A target lattice parameter a of 4.54 Å for TiTaSi2 (Pm), within 0.01 Å, is approached by varying the pressure, with each run computed using r2SCAN in VASP. Calculations were restricted to 0, 2.5, 5 and 7.5 GPa.

At 7.5 GPa, a value of 4.42 Å is obtained. The current value was too low. Given that pressure usually shortens the lattice parameters, a run at 2.5 GPa was carried out, and 4.49 Å was found. A straight line through the last two runs reaches the target at about −1.1 GPa. The nearest available setting, 0 GPa, gives 4.54 Å. The target of 4.54 Å is thus met within the tolerance, and no further runs were required.

The following table gives all runs described above, in the sequence in which they were carried out.

| pressure (GPa) | a (Å) |
|---|---|
| 7.5 | 4.42 |
| 2.5 | 4.49 |
| 0 | 4.54 |